Target: a maximum zone-centre phonon frequency without LO shift of 1512 cm⁻¹ for C (P6_3/mmc), within 6 cm⁻¹. Calculations with rev-vdW-DF2 in Quantum ESPRESSO 7.5 search over biaxial strain in the (0001) plane. The search is limited to runs at -1, -0.5, 0, +0.5 and +1 %.

The first run, at 0 %, gives 1569 cm⁻¹.

Too high so far. With a single run the direction is unknown, so -0.5 % is tried next: 1598 cm⁻¹.

A straight line through the last two runs reaches the target at about +0.98 %. The nearest available setting, +1 %, gives 1511 cm⁻¹.

This is within tolerance of the target, 1512 cm⁻¹, and the search ends after three runs.